At which biaxial strain in the (100) plane does the mean nearest-neighbour distance of WMoO5 (Amm2) come to 1.892 Å, within 0.001 Å? Calculations with PBE in CP2K answer this. Runs are available only at the following settings: -1.5, -1, -0.5 and 0 %.

The first run, at 0 %, gives 1.899 Å. Going to -0.5 % is the natural next step, because the value is too high and stretching a crystal usually moves its atoms apart. The run at -0.5 % gives 1.896 Å.

Drawing a straight line through the last two results puts the target near -1.17 %. The closest setting on offer is -1 %, and it gives 1.892 Å. That is within the tolerance of the target, so the search ends after three runs in total.

All runs from this section are collected below, in the order in which they were made.

```
strain (%)  mean nearest-neighbour distance (Å)
0                                         1.899
-0.5                                      1.896
-1                                        1.892
```